# Finding the thickness of a film with (110) faces that gives ZnAl3FeNi3 (P4mm) a chosen work function

We look for the thickness of a film with (110) faces that brings the work function of ZnAl3FeNi3 (P4mm) to 4.533 eV, with a tolerance of 0.010 eV, using PBE calculations in VASP 6.6.1. Calculations are possible at 4.1, 6.2, 8.3 and 10.3 Å, but not at any setting in between.

The first run, at 10.3 Å, gives 4.725 eV.
At the extreme setting the value is too high. With no setting further out to try, the search has to continue on the opposite side, and 6.2 Å is the next candidate. Its result is 4.680 eV.
The direction was right but the step too short, so we continue to 4.1 Å, which gives 4.529 eV.
This is within the tolerance, so the search stops here.